At which share of In replaced by Ga does the lattice parameter a of ScInN2 (P3m1) come to 3.414 Å? The answer is found by calculations with PBEsol in VASP. A deviation of up to 0.010 Å is accepted. The available settings are limited to 0, 33.3, 66.7 and 100 %.

Run one uses 100 %. It yields 3.329 Å. The first run used the setting at one end of the range, and its value is too low. Only settings on one side of it remain. The next run uses 33.3 %. It gives 3.506 Å. A linear estimate from the last two runs puts the target near 68 %. The closest setting that can be used is 66.7 %. It gives 3.411 Å. This value lies within the tolerance. The search is complete after three runs.